### Searching crystals of space group Cm for a target maximum zone-centre phonon frequency without LO shift

We want a crystal among 13 crystals of space group Cm whose maximum zone-centre phonon frequency without LO shift is 637 cm⁻¹ to within 20 cm⁻¹. Each candidate is calculated separately with PBEsol in the unnamed plane-wave code.

Known bulk moduli from earlier calculations, one per candidate:

```
candidate,bulk modulus (GPa)
Sc3AlBN5,185
CdCu2PbTeS3,62
AlGaIn4P6,73
Y2Al3SiSn,81
MgCu2SiSe3S,72
Mg2Cd3Te3Se2,42
Si7Ge4Sn,79
Al2In4As3P3,67
ScAl2InO6,174
Sc2AlIn2N5,200
Al2Ga3InSb6,50
CaMg2ZnCd2S6,57
MgZnO2,131
```

Among crystals of space group Cm, a higher bulk modulus has mostly gone with a higher maximum zone-centre phonon frequency without LO shift in earlier results, and the search uses this.

The first candidate is MgCu2SiSe3S, with a maximum zone-centre phonon frequency without LO shift of 457 cm⁻¹. The value is too low. Moving to a higher bulk modulus, we take MgZnO2, whose bulk modulus is 131 GPa, and obtain 540 cm⁻¹. A straight line through the last two results puts the target at a bulk modulus of about 200 GPa. Of the remaining candidates, Sc2AlIn2N5 comes nearest (200 GPa) and gives 629 cm⁻¹. That matches the target of 637 cm⁻¹, and the search among the crystals stops here.